Searching among point defects in crystals that contain germanium for a given defect formation energy

The search looks among 10 point defects in crystals that contain germanium for one with a defect formation energy of -3.001 eV, to within 0.500 eV. Candidates are calculated one after the other with PBEsol in Quantum ESPRESSO.

Earlier calculations provide the outward shift of the neighbours for all candidates, shown in the table.

```
candidate  crystal structure                                             defect  mean outward shift of neighbours (Å)
Si4GeC3                P-43m                 C-on-Ge antisite, cell of 32 atoms                                  -0.3
ZnGeN2                   R3m                       Ge vacancy, cell of 27 atoms                                   0.3
Si5GeN8                   Pm         Si vacancy (site 1 of 5), cell of 27 atoms                                   0.1
LaCu2Ge2              I4/mmm                       Ge vacancy, cell of 24 atoms                                  -0.2
Mg2SiGeN4               P2_1         Mg vacancy (site 1 of 2), cell of 31 atoms                                   0.2
Al4GeO8                 C2/m         Al vacancy (4-fold site), cell of 25 atoms                                   0.2
Hf2SiGeO8                I-4         Hf vacancy (site 1 of 2), cell of 23 atoms                                   0.2
Si5Ge9                   R3m  Si-on-Ge antisite (site 7 of 9), cell of 42 atoms                                   0.0
W2Ge3                 I4/mmm                 Ge-on-W antisite, cell of 25 atoms                                   0.1
Ge2SiN4                I-42d                        N vacancy, cell of 27 atoms                                  -0.1
```

In earlier results for point defects in crystals that contain germanium, outward shift of the neighbours and defect formation energy have mostly risen together, a larger outward shift of the neighbours going with a higher defect formation energy. This helps decide which candidate to try. First, the Ge vacancy in ZnGeN2 is calculated. Its defect formation energy is 4.755 eV. Since the value is too high, the search turns to a smaller outward shift of the neighbours, choosing the Ge-on-W antisite in W2Ge3 (0.1 Å). It gives 1.984 eV. A straight line through the last two results puts the target at an outward shift of the neighbours of about -0.3 Å. Among the crystals left, the C-on-Ge antisite in Si4GeC3 comes nearest, at -0.3 Å, and gives -2.975 eV. With this result the target is met, and the search among the crystals is complete.